I wanted to find the biaxial strain in the (0001) plane at which CaMg14Nb (P-6m2) had a strain normal to the plane of 0.3 %, to within 0.1 %, and ran PBEsol calculations in the unnamed code to find it. The set of settings open to calculation was -1.6, -0.8, +0.8 and +1.6 %, and nothing else.

The first run, at +1.6 %, gave −0.6 %. The result so far was too low, and a crystal that is stretched in a plane usually gets thinner across it. That pointed to +0.8 % as the next setting, which gave −0.3 %. Drawing a straight line through the last two results put the target at roughly −0.80 %, so I ran the closest available setting, −0.8 %. It gave 0.3 %. With that run inside the tolerance, the search was complete after three runs.